The aim here is an in-plane stress of −6.00 GPa for Ta3N5 (Cmcm), accurate to 0.80 GPa, and the setting to vary is the biaxial strain in the (001) plane. All runs use PET-OMat-S in UPET. We should keep in mind that runs can only be made at the following settings: -1.6, -0.8, +0.8 and +1.6 %.

At −0.8 %, the starting point, the result is −3.78 GPa. The value so far is too high. Since more stretching needs more tensile stress, the next setting should lie on the side this indicates, and so we take −1.6 %, which gives −7.77 GPa. No setting delivers a result within the tolerance. The target of −6.00 GPa is bracketed by the adjacent settings −1.6 % and −0.8 %, but neither one is close enough. We therefore report −1.6 %, with −7.77 GPa, as the nearest, and note that a linear estimate puts the target at about −1.25 %.